**Finding the pressure that gives BeO (wurtzite) a wanted density**

Using PBEsol in Quantum ESPRESSO 7.5, the density of BeO (wurtzite) is calculated at several values of the pressure until it comes to 3.10 g/cm³, within 0.01 g/cm³. The available settings are 0, 3, 6 and 12 GPa. Runs at other values are not possible.

Starting at 0 GPa, the value comes out as 3.02 g/cm³. The value so far is too low. Since pressure raises the density, the next setting should lie on the side that corrects this, so the next run uses 3 GPa. It gives 3.06 g/cm³.

From the last two results, a straight line meets the target at roughly 6.0 GPa. The run at 6 GPa, the closest available, gives 3.10 g/cm³. The result falls within the tolerance. No further runs are needed.